Calculations with PBE in VASP 6.6.1 serve to find the pressure at which the lattice parameter b of Ta4VC5 (C2/m) equals 3.1132 Å within 0.0010 Å. Calculations are available only at 0, 3, 6 and 9 GPa.

The initial run at 0 GPa yields 3.1323 Å.
It is known that pressure usually shortens the lattice parameters. As the current value is too high, the next run uses 6 GPa and gives 3.1137 Å.
With this value inside the tolerance, no further runs are needed.